**Finding the biaxial strain in the (0001) plane that gives Rh6GePb (P-6m2) a chosen density of states near the Fermi level**

The task here is to find the biaxial strain in the (0001) plane that brings the density of states near the Fermi level of Rh6GePb (P-6m2) to 0.92 states/eV per atom, with a tolerance of 0.01 states/eV per atom. The answer comes from calculations with PBE using Quantum ESPRESSO. Calculations are available only at the following settings: -1.2, 0, +1.2 and +2.4 %.

Our starting point is 0 %, which gives 0.85 states/eV per atom. The result is too low, but one run says nothing about the direction. A second run at −1.2 % gives 0.84 states/eV per atom. The direction was wrong, so we go the other way, to +1.2 %. The result is 0.88 states/eV per atom. The direction was right, but the step was too small. A run further on, at +2.4 %, gives 0.92 states/eV per atom. With this, the target of 0.92 states/eV per atom is met within the tolerance, and the search is complete.